I wanted to know at which biaxial strain in the (001) plane the minimum direct gap of SiO2 (rutile) would come to 7.94 eV, within 0.01 eV. This was worked out with G0W0@LDA calculations in ABINIT. Before these calculations, all structures had been relaxed with PBE. Calculations could be done only for the settings -1.5, -1, -0.5 and 0 %, and no values between or beyond these were available.

The first run, at 0 %, gave 7.66 eV. With the first result too low at the outermost setting, only one direction was left to search. I then ran -0.5 %, and it gave 7.75 eV. A linear estimate based on the last two runs gave about -1.56 %. The run at the nearest available setting, -1.5 %, gave 7.94 eV. As this was close enough to 7.94 eV, the search was finished.

All the runs described above are listed in the table below, in the order in which they were carried out.

| strain (%) | minimum direct gap (eV) |
|---|---|
| 0 | 7.66 |
| -0.5 | 7.75 |
| -1.5 | 7.94 |